The band gap of Ba2ZrTiO6 (Pmm2) as a function of biaxial strain in the (001) plane: locating a target value

At which biaxial strain in the (001) plane does Ba2ZrTiO6 (Pmm2) reach a band gap of 2.423 eV, within 0.007 eV? We determine this by PBE calculations with CP2K. Before these calculations, all structures were relaxed with PBEsol. The runs can only be carried out at the following settings: -3, -2, -1 and 0 %.

At 0 %, the first calculation gives 2.335 eV. Because the opening run was made at an extreme setting and already gave a value that is too low, the search can only move in one direction. We continue with -2 %, which yields 2.425 eV. Since this value is within the tolerance, we stop here, after two runs.